# Locating the biaxial strain in its plane at which VNi3Te8 (single layer) attains a target density of states near the Fermi level

The target is a density of states near the Fermi level of 0.465 states/eV per atom ± 0.006 states/eV per atom for VNi3Te8 (single layer). The biaxial strain in its plane is varied and each setting is evaluated with r2SCAN in the unnamed plane-wave code. Structural relaxation was performed with PBEsol before the property calculations. Calculations are available only at the following settings: 0, +0.75, +1.5 and +2.25 %.

The search starts at +0.75 %, giving 0.509 states/eV per atom. The result is above the target. A single run does not indicate the direction, so +1.5 % is tested next, giving 0.464 states/eV per atom. This lies within the tolerance, and the search ends. The interpolated setting for exactly 0.465 states/eV per atom is about +1.483 %.